Finding the pressure that gave Ga3As2P (P3m1) a set minimum direct gap

The question was at which pressure the minimum direct gap of Ga3As2P (P3m1) came to 0.608 eV, within 0.010 eV. This was answered by LDA calculations in SIESTA 5.4.2. Geometry: relaxed with PBE prior to the calculations recorded here. We could run the calculations at 0, 2, 4 and 6 GPa, and at no other settings.

Run 1 was made at 2 GPa and gave 0.559 eV. Since the value was too low and one run gave no direction, the next run was placed at 6 GPa. Result: 0.657 eV.

A straight line through the last two runs reached the target at about 4.0 GPa. The nearest available setting was 4 GPa, which gave 0.611 eV. The result lay within the tolerance, so the search stopped there.